Using SIESTA with PBEsol, we looked for the biaxial strain in its plane at which SnO (single layer) attains a maximum zone-centre phonon frequency without LO shift of 535 cm⁻¹, accepting results within 2 cm⁻¹. Runs are available at -2, -1, 0, +1 and +2 % and at no other settings.

The first run, at -2 %, gives 545 cm⁻¹.

Because the first run was already at a limit of the range and came out too high, the remaining choices all fall on one side. -1 % was next in line and produced 536 cm⁻¹.

The result falls within the tolerance, so this setting is the one we keep.